This search looks for a crystal among 11 crystals of space group R3 whose Young's modulus comes to 21.67 GPa, to within 3.00 GPa. Each is calculated in turn with CHGNet 0.3.0 in the chgnet package. For each candidate, volume per atom is already known from earlier calculations:

```
candidate   volume per atom (Å³)
Li2TiMoO6                   11.0
WSi3Pb3O12                  17.1
Ti2CoNiO6                   10.5
VIr3O6                      10.9
Mn2InBiO6                   12.6
HfTiNi2O6                   10.9
ZrFe2PbO6                   12.6
Hf2FeNiO6                   11.8
ScMn2BiO6                   12.3
ScFe3O6                     11.0
AlFe2BiO6                   11.4
```

For crystals of space group R3, a larger volume per atom has mostly gone with a lower Young's modulus in earlier results. That trend steers the selection.

Run 1, Mn2InBiO6: 85.11 GPa. Result too high. Next candidate WSi3Pb3O12, volume per atom 17.1 Å³, larger than before. Result 22.27 GPa. This crystal meets the target within tolerance. The search stops here.